The aim is to find the biaxial strain in the (11-20) plane at which AlCuO2 (P6_3/mmc) has a minimum optical phonon frequency of 48 cm⁻¹, to within 1 cm⁻¹. The runs use r2SCAN in the unnamed plane-wave code. The settings available for the runs are -3.6, -2.4, -1.2 and 0 %, and no others.

The first run, at 0 %, gives 77 cm⁻¹. The value from the first run, made at the extreme setting, is too high. With only one direction left, we take -2.4 % next. The result is 61 cm⁻¹. Following a straight line through the two latest results, the target should lie near -4.3 %. The run at -3.6 %, the nearest setting, gives 48 cm⁻¹. The value lies within the tolerance of the target, so no further runs are needed.